Exercise: screening crystals of space group Ibam for a chosen band gap

Among 11 crystals of space group Ibam, which one has a band gap of 0.984 eV, within 0.200 eV? I find out with PBE+D3(BJ) calculations in GPAW, one crystal at a time. Earlier calculations give the mean nearest-neighbour distance for each candidate, as listed here.

\begin{tabular}{lr}
\hline
candidate & mean nearest-neighbour distance (Å) \\
\hline
BeF2 & 1.590 \\
MgCl2 & 2.371 \\
GeS2 & 2.248 \\
SiSe2 & 2.298 \\
BeBr2 & 2.194 \\
SnSe2 & 2.573 \\
ZnCl2 & 2.299 \\
SiTe2 & 2.538 \\
CdCl2 & 2.516 \\
BeCl2 & 2.032 \\
SiS2 & 2.145 \\
\hline
\end{tabular}

I choose the candidates using a trend from earlier results: among crystals of space group Ibam, the band gap is mostly smaller where the mean nearest-neighbour distance is larger.

For MgCl2, the first candidate, I get a band gap of 4.992 eV. I need a lower value, so I go to a crystal with a larger mean nearest-neighbour distance. For SnSe2, with 2.573 Å, I get 0.971 eV. With this result I have found the crystal I was looking for.